# Setting biaxial strain in the (001) plane to reach a chosen density in P3N5 (Imm2)

At which biaxial strain in the (001) plane does the density of P3N5 (Imm2) reach 3.49 g/cm³, within 0.01 g/cm³? This is determined here through PBEsol calculations in VASP. Calculations are available only at the following settings: -2.4, -1.2, 0, +1.2 and +2.4 %.

The run at 0 % returns 3.63 g/cm³. At this stage the result is too high. It is known that stretching a crystal usually lowers its density. The search therefore moves to +2.4 %, where the value is 3.49 g/cm³. The value is sufficiently close to the target of 3.49 g/cm³, and the search is complete after two runs.